## Search among crystals that contain scandium for a specified refractive index at 193 nm

To find which of 10 crystals that contain scandium reaches a refractive index at 193 nm of 2.3 (within 0.1), candidates were run one by one with PBEsol in VASP.

Below are the candidates with their band gap, obtained in earlier calculations.

```
candidate   structure  band gap (eV)
Sc2In2P3F3         C2          0.364
Lu3ScSb4        Pm-3m          0.000
Sc2Ge2O7         C2/m          4.315
ScInAg2S4        P2/m          0.821
YScC3N6            Cm          2.006
Sc2CuAgS4      P222_1          1.255
ScAgO2           R-3m          2.192
ScAgS2          I-42d          1.625
ScCuS2          I-42d          1.087
ScAl2Ag3O6       C2/m          1.676
```

Guided by earlier results for crystals that contain scandium, where a larger band gap mostly came with a higher refractive index at 193 nm, the search picks candidates accordingly.

Starting with ScAgS2 gives a refractive index at 193 nm of 1.8.

With the result too low, the search moves to Sc2Ge2O7, whose band gap is 4.315 eV, a larger value. It yields 2.4.

This is the crystal the search was looking for, so it ends here.